A density of 4.016 g/cm³, within 0.200 g/cm³, is sought among 13 crystals of space group Cm. Candidates are calculated one after another with r2SCAN in the unnamed plane-wave code.

The mean atomic mass of each candidate is already known. It is listed below.

| candidate | mean atomic mass (u) |
|---|---|
| AlInBAs3 | 62.9 |
| Cd6TeSe2S3 | 88.0 |
| Al5Ga3Sb4As4 | 70.7 |
| GaIn3Sb4 | 112.7 |
| MgCd3O4 | 53.2 |
| Al2Ga3InN6 | 38.5 |
| ScTa2NbRe2 | 145.4 |
| Si2SnPbAs2P2 | 74.2 |
| ScAlO3 | 24.0 |
| Zn3CdHg2O6 | 67.1 |
| Si5GeSn2 | 56.3 |
| Si6GeSn2C3 | 42.9 |
| Y2ScInN4 | 49.2 |

In crystals of space group Cm, the mean atomic mass and the density mostly rise together, as earlier results show. Those with a higher mean atomic mass thus tend to have a higher density. This guided the search.

First, GaIn3Sb4 is tried. It gives a density of 5.567 g/cm³. This exceeds the target. Cd6TeSe2S3 is chosen next, since its mean atomic mass of 88.0 u is lower. The result is 5.215 g/cm³. The value is too high. The search moves to a lower mean atomic mass. Si2SnPbAs2P2, with 74.2 u, gives 6.183 g/cm³. For Si2SnPbAs2P2, the value went the wrong way. So the mean atomic mass alone does not decide the result. The search goes on. As the last result is too high, we pick Si6GeSn2C3, whose mean atomic mass of 42.9 u is lower, and find 4.127 g/cm³. The crystal meets the condition. The search took four runs.